## The volume per atom of Ba2LaSbO6 (R-3) as a function of biaxial strain in the (0001) plane

We ask at which biaxial strain in the (0001) plane the volume per atom of Ba2LaSbO6 (R-3) reaches 15.94 Å³, within 0.01 Å³. PBEsol calculations in Quantum ESPRESSO 7.5 answer this. Calculations are available only at -1.5, -1, -0.5 and 0 %.

A first run at -1 % yields 15.87 Å³.

The current result is too low. It is known that stretching a crystal usually gives it more volume. The search therefore moves to -0.5 %, which gives 15.94 Å³. The result lies within the tolerance. The search ends after two runs.